Screening crystals that contain copper for a target maximum atomic spin moment

Here the question is which crystal among 13 crystals that contain copper reaches a maximum atomic spin moment of 2.86 μB, within 0.20 μB. We calculate the maximum atomic spin moment candidate by candidate with PBE+U in VASP 6.6.1.

Earlier calculations already give the volume per atom for each candidate, as listed in the following table.

| candidate | volume per atom (Å³) |
|---|---|
| NiCu7O8 (R-3m) | 10.0 |
| CrCu2AgO4 (C2/c) | 12.9 |
| EuCuP2 (Pnma) | 19.3 |
| LiFeCuF6 (P4_2nm) | 11.4 |
| Li2FeCuO3 (P4_2/mnm) | 10.7 |
| MnTlCu2F7 (C2/c) | 14.8 |
| Na2NiCuF6 (P4mm) | 12.8 |
| Eu2Cu2PtSi5 (Ibam) | 17.5 |
| MnNi2Cu3O6 (P-3m1) | 11.5 |
| Mn3Cu2TeO8 (R-3m) | 12.2 |
| LiMnCuF6 (P4_2nm) | 11.4 |
| VNi3Cu4O8 (R-3m) | 9.8 |
| K2Mn3CuF12 (R-3m) | 16.6 |

Among crystals that contain copper, earlier results show that the maximum atomic spin moment is mostly larger when the volume per atom is larger, which gives us a sensible order in which to test the candidates.

The first candidate is Li2FeCuO3, and the calculation gives 4.03 μB. Too high. A crystal with a smaller volume per atom should bring us closer, so we try VNi3Cu4O8 with 9.8 Å³, which gives 1.73 μB. A straight line through the last two results puts the target at a volume per atom of about 10.2 Å³. Nearest remaining: NiCu7O8 (10.0 Å³), which gives 1.74 μB. After three runs, the search ends without a match. Judging by the results so far and the rule that guided the search, the crystal we want should have a volume per atom between 10.0 Å³ and 10.7 Å³, yet none of the untried candidates falls in that range. The closest result was that of NiCu7O8, at 1.74 μB.